### Selecting one of the silver-doped crystals by its change in volume per atom

We looked for a crystal with a change in volume per atom of 3.040 %, within 0.200 %, among 11 silver-doped crystals. Each candidate was calculated in turn with PET-OMat-S in UPET.

Previous calculations supplied the distance to the site's neighbours of all candidates, which are set out in the following table.

| candidate | crystal structure | defect | mean distance to neighbours (Å) |
|---|---|---|---|
| NiPtSi2 | P4mm | Ag-doped, cell of 32 atoms | 2.59 |
| MgZn2Cd3S6 | P3m1 | Ag-doped, cell of 36 atoms | 2.52 |
| FeCu2SnS4 | Fmm2 | Ag-doped, cell of 32 atoms | 2.50 |
| Cd3HgS4 | P-43m | Ag-doped, cell of 32 atoms | 2.54 |
| HfNi2Si2 | I4/mmm | Ag-doped, cell of 25 atoms | 2.42 |
| Mg4Pd3 | R-3 | Ag-doped, cell of 28 atoms | 3.02 |
| MgCN2 | R-3m | Ag-doped, cell of 64 atoms | 2.44 |
| MgF2 | P4_2/mnm | Ag-doped, −2.4% biaxial strain in the (001) plane, cell of 24 atoms | 2.20 |
| CaNi4O8 | R-3m | Ag-doped, cell of 26 atoms | 2.10 |
| MgCu2O3 | Pmmn | Ag-doped, cell of 48 atoms | 2.18 |
| Al2CdSe4 | I-4 | Ag-doped, cell of 35 atoms | 2.68 |

The selection was guided by earlier results for silver-doped crystals, in which the change in volume per atom was mostly smaller where the distance to the site's neighbours was larger. For Ag-doped Al2CdSe4, the first candidate, the change in volume per atom was −0.044 %. The result fell short of the target, and a candidate with a smaller distance to the site's neighbours was chosen, Ag-doped MgF2 at 2.20 Å. This gave 3.808 %. Since the result was too high, the search moved to Ag-doped HfNi2Si2, a crystal with a larger distance to the site's neighbours of 2.42 Å. Its value was 2.510 %. After three runs, the search was brought to a close with no crystal found. The results gathered up to that point, read according to the guiding rule, placed the distance to the site's neighbours of the sought crystal between 2.20 Å and 2.42 Å. No remaining candidate had a value in that interval, and the closest result had been 2.510 % for Ag-doped HfNi2Si2.